Worked exercise: searching crystals of four elements for a given effective hole mass

Calculations with WC in SIESTA 5.4.2, one candidate at a time, are used to find which of 8 crystals of four elements has an effective hole mass of 1.9 mₑ, within 0.1 mₑ. The crystal structures used here had been relaxed beforehand with PBE.

From earlier calculations we already know the minimum direct gap of every candidate. These values are collected in the following table.

```
candidate,structure,minimum direct gap (eV)
Zn2PbSeS2,P3m1,0.88
HfTiNi2Sn2,Pmn2_1,0.44
Ba2TaGaO6,P4/mmm,1.69
Mg3TeSeS,P3m1,1.40
Ba3SrNb2O9,P6_3/mmc,3.27
Bi4PClO4,C2/m,0.34
Ba2SrHf3O9,P-3m1,3.69
ZnCdC2O6,R-3,4.02
```

Earlier calculations on crystals of four elements show that the effective hole mass mostly increases with the minimum direct gap. This rule, which we apply only to crystals of four elements, guides the choice.

Starting with Mg3TeSeS, we find an effective hole mass of 0.5 mₑ.

This is too low, so we turn to a crystal with a larger minimum direct gap: ZnCdC2O6, with 4.02 eV. It gives 1.9 mₑ.

That matches the target of 1.9 mₑ, and the search is complete.